Here the search runs over 11 crystals of space group Pm. The aim is a minimum optical phonon frequency of 70.44 cm⁻¹, within 2.00 cm⁻¹, and each candidate is calculated separately with PBE in the unnamed code.

Previous calculations provide the volume per atom for all candidates. They are shown in the table that follows.

| candidate | volume per atom (Å³) |
|---|---|
| RbNaH2O2 | 17.3 |
| CaZn3O4 | 13.5 |
| HfGe5N8 | 13.5 |
| Mg2ZnCdS4 | 23.1 |
| Al4SbAsP2 | 23.7 |
| Al4Ni3Pt | 13.1 |
| Mg3Zn4CdO8 | 12.8 |
| Mg2ZnCdTe4 | 33.6 |
| Mg2ZnCdSe4 | 26.8 |
| Si4GePbN8 | 12.1 |
| Si2GeN4 | 11.3 |

Among crystals of space group Pm, a larger volume per atom has mostly gone together with a lower minimum optical phonon frequency in earlier results, and the search makes use of this.

We begin with Al4SbAsP2 and obtain 57.48 cm⁻¹. Too low. Following the rule of thumb, we choose Mg2ZnCdS4, whose volume per atom of 23.1 Å³ is smaller, and find 55.90 cm⁻¹. With Mg2ZnCdS4 the value moved the wrong way. The volume per atom guides the search, but it does not decide everything, and we carry on. Since the value is too low, the next candidate is RbNaH2O2, with a smaller volume per atom of 17.3 Å³. Its result is 71.78 cm⁻¹. With this, the crystal that matches the target of 70.44 cm⁻¹ has been found.